## Finding a crystal with a given effective hole mass among crystals that contain oxygen

The task is to find, among 14 crystals that contain oxygen, a crystal whose effective hole mass is 2.519 mₑ within 0.100 mₑ. We use PBE in GPAW 26.7.0 with local orbitals and calculate one candidate after the other. The atomic positions and cell shapes were relaxed with PBEsol first.

Earlier calculations give the band gap of each candidate, listed in the table below.

| candidate | structure | band gap (eV) |
|---|---|---|
| HfTiSiGeO8 | I-4m2 | 2.6 |
| LiAl4Ag3O8 | C2 | 1.3 |
| TaPb2AsO6 | Amm2 | 0.8 |
| TiSnSe4O12 | P-1 | 2.6 |
| MgZn5O6 | Cm | 1.1 |
| ZrGeO4 | Cmmm | 1.2 |
| Si3SnO8 | C2 | 3.6 |
| TaPb2SbO6 | Amm2 | 0.6 |
| TaPb2BiO6 | Amm2 | 1.6 |
| WSnO5 | Pmn2_1 | 0.6 |
| Li4GeO4 | P-1 | 4.1 |
| TaPb2PO6 | Amm2 | 1.4 |
| HfPbO3 | I4/m | 2.3 |
| AlGa3O6 | Cm | 2.6 |

Earlier results tell us something useful here: among crystals that contain oxygen, the effective hole mass is mostly larger when the band gap is larger. The choice of candidates follows this trend.

The first candidate is TaPb2PO6, and its effective hole mass comes out as 0.874 mₑ.

Too low. Next is HfTiSiGeO8, whose band gap is larger, at 2.6 eV. Its result is 2.618 mₑ.

This is within the tolerance, so this crystal is the one we were looking for.